# Target Debye temperature within crystals of two elements

Among 13 crystals of two elements, one with a Debye temperature of 145.24 K within 20.00 K is sought. PET-MAD-S 1.6+D3(BJ) calculations in UPET 0.3.1, one candidate at a time.

Below are the volumes per atom of all candidates, as calculated earlier.

```
candidate,structure,volume per atom (Å³)
HfO2,Pa-3,11.37
InP,zinc blende,25.35
B6Sb,R-3m,10.14
AlP,zinc blende,20.24
SrO,rock salt,17.01
TaN,I4_1md,10.62
CdTe,zinc blende,34.51
GaP,zinc blende,19.92
Mg2Si,antifluorite,20.76
RuP2,Pnnm,14.34
GeC,wurtzite,11.81
GaN,wurtzite,11.27
SnC,zinc blende,15.94
```

Previous results for crystals of two elements mostly pair a larger volume per atom with a lower Debye temperature, and candidates are chosen accordingly.

Candidate 1 is AlP, with a Debye temperature of 546.39 K.

The result is too high, which points to a larger volume per atom. The next candidate is therefore CdTe, with a volume per atom of 34.51 Å³, and it gives 140.27 K.

Close enough to 145.24 K, so this is the crystal sought.